Among 14 crystals that contain yttrium, a crystal is sought whose effective electron mass equals 0.806 mₑ, within 0.040 mₑ. Each candidate is calculated in turn with PBE in VASP 6.6.1. Each candidate's band gap, from earlier calculations, appears in the table below.

| candidate | structure | band gap (eV) |
|---|---|---|
| LiYSeO | P3m1 | 1.50 |
| YScAlN3 | P2_1 | 2.21 |
| YSc3InN5 | R3m | 0.52 |
| YSc2GaN4 | P4/mmm | 0.30 |
| YScAl2O6 | I-42m | 3.01 |
| Cs2NaYCl6 | Fm-3m | 5.11 |
| Y5GaN6 | Cm | 1.01 |
| YScGaN3 | C2/m | 0.74 |
| LuYSc2O6 | Pm | 3.08 |
| BaCaYPO6 | F-43m | 4.31 |
| LaLu2YO6 | R32 | 3.99 |
| Y2GeO5 | C2/c | 4.10 |
| YAlN2 | Ima2 | 1.46 |
| YAlGa2N4 | P-42m | 1.37 |

Previous results show a trend within crystals that contain yttrium: a larger band gap mostly goes with a larger effective electron mass. The search uses this to choose.

Calculation begins with Y5GaN6, which gives 0.286 mₑ. A larger band gap is needed after this low result, and YScAl2O6, at 3.01 eV, is calculated next, giving 1.108 mₑ. A linear estimate puts the target at a band gap of about 2.28 eV. Of the remaining crystals, YScAlN3 is nearest, at 2.21 eV, and it yields 0.879 mₑ. Joining the last two results by a straight line gives a band gap of roughly 1.95 eV for the target. With a band gap of 1.50 eV, LiYSeO is the closest of those left, and its result is 0.830 mₑ. At 0.830 mₑ, the result for LiYSeO lies within the tolerance, completing the search after four runs.